Our task is to find, among 15 crystals of space group I4/mmm, a crystal whose phonon-limited resistivity at 300 K equals 27.1 μΩ cm within 1.0 μΩ cm. Calculations with r2SCAN in the unnamed code are carried out for one candidate at a time.

The table below lists the Drude plasma energy of the candidates, as obtained in earlier calculations.

| candidate | Drude plasma energy (eV) |
|---|---|
| Ta3Nb2 | 8.508 |
| Pt | 10.204 |
| VNi3 | 3.913 |
| ZrH2 | 3.709 |
| Cu2Ag | 8.723 |
| CaNi2Ge2 | 5.338 |
| MoSi2 | 2.299 |
| Cu3Ge | 7.263 |
| HfCu2Si2 | 3.213 |
| TaNi3 | 4.334 |
| NbRe2 | 7.813 |
| NbNi3 | 4.255 |
| Ta3Mo2 | 7.062 |
| CuAg2 | 8.850 |
| V2Ga | 4.038 |

For crystals of space group I4/mmm, earlier results indicate that the phonon-limited resistivity at 300 K is mostly lower where the Drude plasma energy is higher. The choice of candidate is guided accordingly.

1. The search starts at CaNi2Ge2, whose calculated phonon-limited resistivity at 300 K is 18.4 μΩ cm.
2. The result falls short of the target. We therefore turn to HfCu2Si2, whose Drude plasma energy is lower at 3.213 eV, and obtain 26.5 μΩ cm.

This meets the requirement, and the search is complete after two runs.